We look for the share of Ti replaced by Zr that brings the entropy at 298 K of TiNiSn (half-Heusler) to 29.94 J/(K·mol of atoms). A deviation of 0.10 J/(K·mol of atoms) is allowed. The method is PET-OMAD-S, in UPET 0.3.1. The available settings are 0, 25, 50, 75 and 100 %, and no others.

First run: 50 %. Result: 30.59 J/(K·mol of atoms). This is above the target. With only one run, the direction is unclear. So we also run at 100 %. The result is 31.62 J/(K·mol of atoms). Draw a straight line through the last two results. It meets the target near 18 %. So the next run is at 25 %, which gives 29.94 J/(K·mol of atoms). The value lies within the tolerance, so we stop.